At which strain along [001] under uniaxial stress does the uniaxial stress of FeSb2 (I4/mcm) reach 0.732 GPa, within 0.200 GPa? PBEsol calculations in the unnamed code are used to find out. The accessible settings are limited to -1, -0.5, +0.5 and +1 %.

At −0.5 %, the first calculation yields −0.790 GPa. Because more stretching needs more tensile stress, a value that is too low points to +0.5 % as the next setting. That run gives 0.785 GPa.

This meets the target within the tolerance, which ends the search. Between the runs, interpolation gives about +0.466 % for exactly 0.732 GPa.